The aim is to find, among 11 films with (100) faces, one with a net spin moment per atom of 1.044 μB, within 0.030 μB. We calculate the net spin moment per atom for one candidate at a time with PBE in GPAW.

The density of states near the Fermi level of every candidate is already known from earlier calculations:

```json
[
  {"candidate": "NbMnSi2Ge2(100)", "crystal structure": "–", "film": "8 Å, Si at the surface", "DOS within 0.2 eV of the Fermi level (states/eV per atom)": 0.650},
  {"candidate": "Fe2Ni2Pt(100)", "crystal structure": "–", "film": "7 Å, Pt at the surface", "DOS within 0.2 eV of the Fermi level (states/eV per atom)": 1.079},
  {"candidate": "Co3NiCu2(100)", "crystal structure": "C2/m", "film": "4.1 Å", "DOS within 0.2 eV of the Fermi level (states/eV per atom)": 1.325},
  {"candidate": "VWO4(100)", "crystal structure": "Cmmm", "film": "13.3 Å", "DOS within 0.2 eV of the Fermi level (states/eV per atom)": 0.384},
  {"candidate": "Mn2Al5(100)", "crystal structure": "P4/mbm", "film": "13.2 Å", "DOS within 0.2 eV of the Fermi level (states/eV per atom)": 0.567},
  {"candidate": "FeMoAs2(100)", "crystal structure": "Pmn2_1", "film": "5.0 Å", "DOS within 0.2 eV of the Fermi level (states/eV per atom)": 0.586},
  {"candidate": "CoNiPt(100)", "crystal structure": "Imm2", "film": "5.3 Å", "DOS within 0.2 eV of the Fermi level (states/eV per atom)": 1.251},
  {"candidate": "CrFeBP(100)", "crystal structure": "Pmn2_1", "film": "5.1 Å", "DOS within 0.2 eV of the Fermi level (states/eV per atom)": 0.566},
  {"candidate": "NaMnP(100)", "crystal structure": "P4/nmm", "film": "5.6 Å", "DOS within 0.2 eV of the Fermi level (states/eV per atom)": 0.536},
  {"candidate": "TiFeSb4(100)", "crystal structure": "I422", "film": "6.6 Å", "DOS within 0.2 eV of the Fermi level (states/eV per atom)": 0.854},
  {"candidate": "MnCrB8(100)", "crystal structure": "C2/m", "film": "5.4 Å", "DOS within 0.2 eV of the Fermi level (states/eV per atom)": 0.457}
]
```

For films with (100) faces, earlier results point to a rule: a higher density of states near the Fermi level usually means a larger net spin moment per atom. That guides the choice of candidates. First up is NbMnSi2Ge2(100). Its net spin moment per atom comes out at 0.284 μB. That is too low, so next comes a crystal with a higher density of states near the Fermi level: CoNiPt(100), at 1.251 states/eV per atom. It gives 1.062 μB. This crystal is the one we were after, and the search ends.